The strain normal to the plane of Al (fcc) as a function of biaxial strain in the (001) plane

The target is a strain normal to the plane of -1.323 % for Al (fcc), within 0.200 %. We calculate with PET-MAD-S 1.6 in UPET to locate the biaxial strain in the (001) plane that gives it. Runs are available at -1.5, -0.75, +0.75 and +1.5 % and at no other setting.

Our first run uses -1.5 % and returns 1.685 %. The value so far is too high. Since a crystal that is stretched in a plane usually gets thinner across it, the search moves to -0.75 %, which gives 0.856 %. A straight line through the two latest points meets the target near +1.22 %. At +1.5 %, the closest available setting, we obtain -1.743 %. The runs at -0.75 % and +1.5 % enclose the target. We choose +0.75 % in between and obtain -0.955 %. No available setting meets the tolerance. The neighbouring settings +0.75 % and +1.5 % bracket the target of -1.323 %, yet both miss it. Of the two, +0.75 % comes closest at -0.955 %. Linear interpolation places the target at about +1.10 %.